# Density of La4B2N5 (C2/m) as a function of share of N replaced by O

The task is to find the share of N replaced by O at which the density of La4B2N5 (C2/m) reaches 6.666 g/cm³, within 0.020 g/cm³. PBEsol calculations in SIESTA 5.4.2 provide the answer. The available runs cover 0, 40, 60, 80 and 100 % and no settings in between.

At 60 %, the first run yields 6.893 g/cm³. The value exceeds the target. A single run gives no direction, so we try 40 % next and get 6.788 g/cm³. A linear estimate from the last two results points to roughly 17 %, so the next run goes to 0 %, the closest available setting, and returns 6.661 g/cm³. This lies within the tolerance around the target of 6.666 g/cm³, so the search stops after three runs.